### Search over biaxial strain in the (0001) plane for a target volume per atom in CaAlCuSb2 (P3m1)

Our aim was to locate the biaxial strain in the (0001) plane at which CaAlCuSb2 (P3m1) has a volume per atom of 25.798 Å³, allowing a deviation of 0.030 Å³, and we did this through a series of vdW-DF-C09 calculations in SIESTA 5.4.2. The calculations could only be carried out at -0.75, 0, +0.75 and +1.5 %, so the answer has to be read from these settings.

The first run, at +1.5 %, gave 26.008 Å³.

The value obtained so far was too high, and since stretching a crystal usually gives it more volume, the search moved to 0 %, which gave 25.602 Å³.

The last two runs, joined by a straight line, point to about +0.72 %. At +0.75 %, the nearest setting we could use, the calculation gave 25.803 Å³.

Since this is within the tolerance, the search was complete.